### The lattice parameter a of Be3AlBi2P (P-6m2) as a function of pressure: locating a target value

Our question concerns Be3AlBi2P (P-6m2): which pressure yields a lattice parameter a of 3.681 Å within 0.007 Å? We proceed by running PBE calculations in VASP. Since calculations could be done at 0, 2, 4 and 8 GPa only, the question must be answered among these values.

A first calculation at 0 GPa yields 3.816 Å.

At present the result is too high. We know that pressure usually shortens the lattice parameters, and this points towards 2 GPa. That setting gives 3.775 Å.

Drawing a straight line through the last two results, we expect the target near 6.6 GPa. We therefore run at 8 GPa, the closest available setting, and obtain 3.677 Å.

The result is therefore acceptable and no further runs are needed.

All of the calculations mentioned so far appear below, listed in the order in which they were run.

| pressure (GPa) | a (Å) |
|---|---|
| 0 | 3.816 |
| 2 | 3.775 |
| 8 | 3.677 |